This search asks which share of In replaced by Al gives GaInAs2 (P3m1) a density of 5.4 g/cm³, within 0.1 g/cm³. The calculations are done with SevenNet-l3i5+D3(BJ) in SevenNet. Runs can be done at 0, 33.3, 66.7 and 100 %, but not at any setting in between or beyond.

We start at 66.7 % and get 4.8 g/cm³.

We are below the target, and with only one run we cannot say which way to go. Trying 100 % gives 4.5 g/cm³.

Drawing a straight line through the last two points puts the target near 0 %, so we run at 0 %, the closest setting available, and get 5.4 g/cm³.

That falls close enough to 5.4 g/cm³, and the search is done.

The table below lists every run described above, in the order in which they were made.

| share replaced (%) | density (g/cm³) |
|---|---|
| 66.7 | 4.8 |
| 100 | 4.5 |
| 0 | 5.4 |